Finding a target maximum lasting d-shell moment among crystals of the Cu3Au type that contain manganese

Which of 11 crystals of the Cu3Au type that contain manganese has a maximum lasting d-shell moment of 0.8 μB, within 0.1 μB? I calculate the maximum lasting d-shell moment with PBEsol+DMFT in w2dynamics 1.1.5 on the bands of Quantum ESPRESSO 7.5, one candidate at a time. Before these calculations, I relaxed the crystal structures with a different method, r2SCAN. DMFT describes the paramagnet at 600 K. Earlier calculations give the maximum instantaneous d-shell moment for each candidate, as listed here.

```
candidate  max. instantaneous moment of a d shell (μB)
MnAu3                                             4.01
Mn3Ge                                             3.20
MnCu3                                             3.75
Mn3Pb                                             3.81
VMn3                                              2.18
Mn3Sn                                             3.65
Mn3Si                                             2.89
MnPt3                                             4.07
Mn3Ga                                             3.43
MnNi3                                             3.63
MnAg3                                             3.94
```

In earlier results for crystals of the Cu3Au type that contain manganese, the maximum instantaneous d-shell moment and the maximum lasting d-shell moment mostly rise together: a larger maximum instantaneous d-shell moment usually means a larger maximum lasting d-shell moment. I let this guide the search.

My first calculation is for Mn3Pb, which gives 3.7 μB. I need a lower value, so I go to a crystal with a smaller maximum instantaneous d-shell moment. For VMn3, with 2.18 μB, I get 0.8 μB. This is the crystal I was looking for, so the search ends after two runs.